This search identifies, among 9 crystals of space group Pm, a crystal whose mean nearest-neighbour distance equals 2.386 Å within 0.030 Å, calculating one candidate at a time (PBE, the unnamed code). Each candidate's mean atomic mass is available beforehand:

<table>
<tr><th>candidate</th><th>mean atomic mass (u)</th></tr>
<tr><td>Ni3Pt5Si6Ge2</td><td>91.6</td></tr>
<tr><td>ZrHfCN</td><td>73.9</td></tr>
<tr><td>Co2Ni2SiGe</td><td>56.0</td></tr>
<tr><td>YGa3N4</td><td>44.3</td></tr>
<tr><td>Co10AgPd3</td><td>72.6</td></tr>
<tr><td>Fe3NiSb7As</td><td>96.1</td></tr>
<tr><td>Ge3SnC4</td><td>48.1</td></tr>
<tr><td>ZrSi2N4</td><td>29.1</td></tr>
<tr><td>Si2GeSn</td><td>61.9</td></tr>
</table>

Among crystals of space group Pm, a higher mean atomic mass has mostly gone with a larger mean nearest-neighbour distance in earlier results, and this guides the search.

Fe3NiSb7As is tried first, with a mean nearest-neighbour distance of 2.522 Å.

Too high. A lower mean atomic mass is needed, so Ni3Pt5Si6Ge2 (mean atomic mass 91.6 u) is calculated, giving 2.381 Å.

This crystal meets the target of 2.386 Å, ending the search after two runs.